# Control of the volume per atom of Sr2TiTaO6 (P4/mmm) through the biaxial strain in the (001) plane

We sought the biaxial strain in the (001) plane at which the volume per atom of Sr2TiTaO6 (P4/mmm) reaches 12.50 Å³, within 0.02 Å³. The volume per atom was calculated with PBEsol in VASP 6.6.1. Only -0.75, 0, +0.75 and +1.5 % are available as settings for the runs.

The run at -0.75 % gives 12.36 Å³. The current result is too low. Because stretching a crystal usually gives it more volume, the search moved to +0.75 %, which gave 12.63 Å³.

A straight line through the last two runs reaches the target at about +0.03 %. The nearest available setting is 0 %, which gives 12.49 Å³. This meets the target within the tolerance. The search required three runs.